Search across 10 films with (001) faces that contain copper. Target maximum atomic spin moment: 1.8 μB ± 0.1 μB. Each candidate is run with PBEsol in the unnamed plane-wave code. Mean nearest-neighbour distance of the candidates, from earlier calculations:

| candidate | crystal structure | film | mean nearest-neighbour distance (Å) |
|---|---|---|---|
| Nb2Cu3O8(001) | P-1 | 17.3 Å | 1.89 |
| CoCu3(001) | Cmcm | 3.5 Å | 2.37 |
| TiAlCo4Cu2(001) | – | 8 Å, Ti at the surface | 2.39 |
| Ba2CuP2Se2O6(001) | – | 13 Å, Se at the surface | 1.85 |
| Zn2CuAs2O8(001) | P-1 | 6.3 Å | 1.75 |
| Ni4Cu2Pt3(001) | – | 12 Å, Cu at the surface | 2.53 |
| CuWO4(001) | P2/c | 10.0 Å | 1.83 |
| Co2Cu(001) | P2/m | 12.1 Å | 2.40 |
| Ba2CuP2S2O6(001) | – | 13 Å, S at the surface | 1.82 |
| FeCo2Cu(001) | – | 8 Å, Cu at the surface | 2.36 |

The choice follows a trend seen before in films with (001) faces that contain copper. A larger mean nearest-neighbour distance there mostly means a larger maximum atomic spin moment.

Starting with Nb2Cu3O8(001), the maximum atomic spin moment comes out as 0.6 μB. Result too low. Next candidate Co2Cu(001), mean nearest-neighbour distance 2.40 Å, larger than before. Result 1.8 μB. Target met. This crystal ends the search after two runs.